**Finding the biaxial strain in the (0001) plane at which Ag (hcp) reaches a chosen volume per atom**

Using LAMMPS 22 Jul 2025 and EAM, we search for the biaxial strain in the (0001) plane at which Ag (hcp) reaches a volume per atom of 17.4 Å³ within 0.1 Å³. Calculations are available only at the following settings: -1.5, 0, +1.5 and +3 %.

The first run, at 0 %, gives 17.1 Å³. The value so far is too low. Because stretching a crystal usually gives it more volume, the next setting should lie on the side this indicates, so we try +1.5 %. It gives 17.4 Å³. That value lies close enough to the target of 17.4 Å³, and the search stops after two runs.